**SiGe (P-6m2): adjusting biaxial strain in the (0001) plane to reach a given mean nearest-neighbour distance**

This entry determines, by PBEsol calculations in Quantum ESPRESSO 7.5, the biaxial strain in the (0001) plane at which SiGe (P-6m2) attains a mean nearest-neighbour distance of 2.390 Å within 0.002 Å. The available settings are limited to 0, +1.2, +2.4 and +3.6 %. No other settings can be run.

At 0 % the result is 2.377 Å. I next try +1.2 %, because the current value is too low and stretching a crystal usually moves its atoms apart. The run gives 2.389 Å. This is within the tolerance, so I stop here.